The aim of this part of the work was to locate the strain along [0001] under uniaxial stress for which the volume per atom of AlIn3AsP3 (P3m1) equals 25.17 Å³ within a tolerance of 0.02 Å³. The calculations were carried out with r2SCAN in GPAW 26.7.0. Since runs are possible only at -0.75, 0, +0.75 and +1.5 %, the answer is restricted to these values.

Starting at 0 %, we obtain 24.95 Å³. It is known that stretching a crystal usually gives it more volume. As the current result was too low, this pointed to +0.75 % as the next setting, and the run there gave 25.06 Å³. From a linear estimate through the previous two runs, the target should lie at about +1.50 %. The closest setting that can be used is +1.5 %, and it gives 25.17 Å³. This value lies within the tolerance, so the search was complete after three runs.